## Which biaxial strain in the (0001) plane brings the volume per atom of Hf5CN4 (R-3m) to a set value?

You vary the biaxial strain in the (0001) plane for Hf5CN4 (R-3m) until its volume per atom comes to 11.38 Å³ within 0.02 Å³. The calculations run in Quantum ESPRESSO 7.5 with PBEsol. You can run the calculation only at -3.6, -2.4, -1.2 and 0 %.

At 0 %, the first calculation yields 11.56 Å³. The current value is too high. From physics we know that stretching a crystal usually gives it more volume, so −2.4 % is the sensible next choice. It yields 11.23 Å³. The last two runs, joined by a straight line, suggest about −1.3 %. The closest available choice is −1.2 %, and it yields 11.39 Å³. That meets the target within the tolerance. The search ends here, after three runs.